Question: what biaxial strain in the (001) plane gives Pb2SeS (P4/mmm) a volume per atom of 26.837 Å³, within 0.070 Å³? The runs below use PBEsol as implemented in GPAW 26.7.0. The settings I can compute are limited to -2.25, -1.5, -0.75 and 0 %.

My first run is at 0 %. It gives 26.978 Å³. So far the result is too high. Because stretching a crystal usually gives it more volume, the next run used −0.75 %. It gives 26.615 Å³. I found no setting that works. The target of 26.837 Å³ lies between the results for −0.75 % and 0 %, which are neighbours in the list, yet both miss the tolerance. Closest: 0 %, with 26.978 Å³. Linear interpolation puts the target near −0.29 %.